This brief seeks the pressure that brings the volume per atom of Zn4TeSe3 (P-43m) to 22.6 Å³ within 0.1 Å³, using PET-OMat-S+D3(BJ) in UPET 0.3.1. No settings other than 0, 2, 4 and 8 GPa are available for calculation.

At 8 GPa, the first result is 21.6 Å³. 4 GPa is chosen next because the value is too low and pressure lowers the volume per atom. It gives 22.6 Å³. That is close enough to 22.6 Å³, and the search finishes here.